It is to be found which of 9 crystals that contain barium reaches a minimum direct gap of 2.372 eV to within 0.100 eV. For this, rev-vdW-DF2 calculations in VASP are run on one candidate at a time. The following table lists the formation energy of the candidates, taken from earlier calculations.

```json
[
  {"candidate": "BaSnO2", "structure": "Pma2", "formation energy (eV/atom)": -2.131},
  {"candidate": "BaSn3O4", "structure": "Cm", "formation energy (eV/atom)": -1.662},
  {"candidate": "BaSnCl4", "structure": "R-3m", "formation energy (eV/atom)": -1.940},
  {"candidate": "BaSnPCl", "structure": "R3m", "formation energy (eV/atom)": -1.240},
  {"candidate": "BaPbO2", "structure": "Pma2", "formation energy (eV/atom)": -2.054},
  {"candidate": "Ba2TaBiO6", "structure": "Pmm2", "formation energy (eV/atom)": -2.649},
  {"candidate": "BaCdTeO", "structure": "Cmcm", "formation energy (eV/atom)": -1.503},
  {"candidate": "BaSnO2", "structure": "P4/nmm", "formation energy (eV/atom)": -1.893},
  {"candidate": "BaSn2PbF8", "structure": "C2/m", "formation energy (eV/atom)": -2.782}
]
```

Among crystals that contain barium, a higher formation energy has mostly been found together with a smaller minimum direct gap in earlier results. The choice of the next candidate is guided by this.

A first calculation was made for BaSn2PbF8, giving 4.004 eV.

Since the result was too high, BaPbO2 was chosen next for its higher formation energy of -2.054 eV/atom. A value of 1.745 eV was obtained.

According to a straight line through the last two results, a formation energy of about -2.256 eV/atom is needed. The nearest remaining candidate, BaSnO2 (Pma2) (-2.131 eV/atom), gave 1.750 eV.

To bring the result up, a candidate with a lower formation energy is needed. The next calculation is for Ba2TaBiO6, with a formation energy of -2.649 eV/atom, and gives 2.332 eV.

This crystal is therefore taken to be the one sought, and the search is concluded after four runs.